### The share of Sn replaced by Si at which Li2SnF6 (P321) reaches the wanted formation energy

To find the share of Sn replaced by Si at which Li2SnF6 (P321) has a formation energy of -3.158 eV/atom (within 0.020 eV/atom), I did a series of PBEsol runs with the unnamed code. We can run at 0, 33.3, 66.7 and 100 %, but not at anything in between or beyond those.

Starting at 33.3 %, I obtained -2.875 eV/atom.

That is above the target. To see which way the value moves, a second run was needed, and at 66.7 % it gave -3.022 eV/atom.

A straight line through the last two runs reaches the target at about 98 %. The nearest available setting is 100 %, which gave -3.168 eV/atom.

That falls within the tolerance, so no further runs were needed.